**Search over biaxial strain in the (001) plane for a target density of Hf3W3C5 (Cm)**

The aim was to find the biaxial strain in the (001) plane at which the density of Hf3W3C5 (Cm) reached 14.27 g/cm³, within 0.01 g/cm³. Each run was a PBEsol calculation in the unnamed code. Runs were possible only at 0, +0.5, +1 and +1.5 %.

The search began at 0 %, which gave 14.46 g/cm³.

The value so far was too high. Since stretching a crystal usually lowers its density, the next run used +0.5 %, which gave 14.36 g/cm³.

A linear estimate from the last two runs put the target at about +0.95 %, so the next run was at +1 %, the closest setting available. It gave 14.27 g/cm³.

This met the target within the tolerance. In all, three runs were made.